### Selecting from crystals of space group Pmm2 by minimum optical phonon frequency

We search among 10 crystals of space group Pmm2 for one with a minimum optical phonon frequency of 70 cm⁻¹ within 2 cm⁻¹, computing one candidate at a time with Stillinger-Weber in LAMMPS.

The following table gives the volume per atom of the candidates, as obtained in earlier calculations.

```
candidate    volume per atom (Å³)
Zn3CdTe3Se                 28.180
ZnCdSeS                    23.747
Cd3HgTe3S                  31.383
Cd3HgTe2Se2                30.761
CdHgSeS                    26.405
ZnHgTeS                    26.436
Zn3CdTe3S                  27.317
Hg4TeSe3                   29.456
CdHgTeS                    29.068
Zn2Cd2TeSe3                26.560
```

Among crystals of space group Pmm2, a larger volume per atom has mostly gone together with a lower minimum optical phonon frequency in earlier results, and the search makes use of this. We begin with Zn2Cd2TeSe3 and find 65 cm⁻¹. The result lies below the target. We move to a smaller volume per atom and choose CdHgSeS (26.405 Å³), which yields 90 cm⁻¹. This is too high, so we take a crystal with a larger volume per atom next: ZnHgTeS, whose volume per atom is 26.436 Å³. It gives 84 cm⁻¹. We end the search after three runs with no crystal found. Applied to the values obtained, the rule that guides the search requires a volume per atom between 26.436 Å³ and 26.560 Å³. All untried candidates lie outside this window. The closest value is Zn2Cd2TeSe3's, 65 cm⁻¹.